We want to find the pressure at which BaZr3O6 (R32) has a mean nearest-neighbour distance of 2.116 Å, within 0.001 Å. The runs are done with PBEsol in VASP. Keep in mind that calculations are available only at 0, 5, 10 and 15 GPa, so the answer has to be one of these settings.

At 10 GPa, the first calculation yields 2.096 Å. So far the result is too low. Recall that pressure usually brings the atoms closer together. Following that, we try 5 GPa next and obtain 2.106 Å. A linear estimate from the last two points puts the target near 0.0 GPa. We take the closest setting, 0 GPa, and obtain 2.116 Å. This is within the tolerance, so the search stops here.